## Screening crystals of space group Cm for a target minimum direct gap

One candidate at a time, HSEsol calculations in VASP give the minimum direct gap of 12 crystals of space group Cm, until one reaches 4.9 eV within 0.2 eV. The crystal structures were relaxed beforehand with PBE.

Each candidate's mean atomic mass is already available, as listed below.

| candidate | mean atomic mass (u) |
|---|---|
| Al3GaB2As6 | 51.8 |
| La3YO6 | 60.2 |
| Hf3GeO8 | 61.3 |
| Li4SiGeS6 | 26.7 |
| Ge5Te3SeS | 85.7 |
| GePb3TeSe3 | 132.3 |
| Li4SiGeTe6 | 74.5 |
| Ba4Cu2S3O3 | 68.4 |
| Li4SiGeSe6 | 50.2 |
| HfTi2GeO8 | 39.6 |
| AlGa3As2P2 | 56.0 |
| In2SiGeO7 | 40.2 |

The choice is guided by earlier results for crystals of space group Cm: where the mean atomic mass is higher, the minimum direct gap is mostly smaller.

The search begins with GePb3TeSe3, at 0.5 eV.

To raise the result, Hf3GeO8 is chosen for its lower mean atomic mass of 61.3 u. It gives 5.0 eV.

The result is within tolerance, and the search ends with this crystal after two runs.